Which of 8 films with (010) faces has an ionisation energy of 6.26 eV, within 0.08 eV? The ionisation energy is calculated with LDA in SIESTA, one candidate at a time. All crystal structures had first been relaxed with PBE, and the calculations start from these.

The band gap of the candidates, from earlier calculations, is as follows.

```
candidate	crystal structure	film	band gap (eV)
Si2N2O(010)	Cmc2_1	8.3 Å	2.833
TaNbO5(010)	P2_1/m	9.6 Å	1.845
ZrO2(010)	Pca2_1	10.2 Å	3.096
Y2O3(010)	Pbcn	11.6 Å	2.863
Ba2Sn(010)	Pnma	11.4 Å	0.389
Si3Ge(010)	Imm2	6.4 Å, H-capped	0.825
K2Au2GeSe4(010)	Fddd	10.5 Å	1.381
Ge2SiN4(010)	P2_1/m	4.6 Å	0.460
```

For films with (010) faces, earlier results show that band gap and ionisation energy mostly rise together: a larger band gap usually means a higher ionisation energy. The choice follows from this.

First, Si3Ge(010) is calculated. The result is 4.76 eV. Since the value is too low, we choose TaNbO5(010), whose band gap is larger, at 1.845 eV. Its result is 6.31 eV. The search is therefore complete after two runs, and this crystal is the answer.